Below, the biaxial strain in the (001) plane is varied for Cu4BiAs3S4 (Pm) until its volume per atom lies within 0.030 Å³ of 21.198 Å³. The calculations were done in SevenNet with SevenNet-l3i5. Calculations are available only at the following settings: -1.6, -0.8, 0, +0.8 and +1.6 %.

At 0 %, the first run gives 20.910 Å³. At this point the result is too low. It is known that stretching a crystal usually gives it more volume. The search therefore continues with +0.8 %, and the value becomes 21.061 Å³.

The last two runs, joined by a straight line, point to about +1.53 %. The nearest available setting is +1.6 %. It gives 21.216 Å³. Since this is within the tolerance, the search is complete.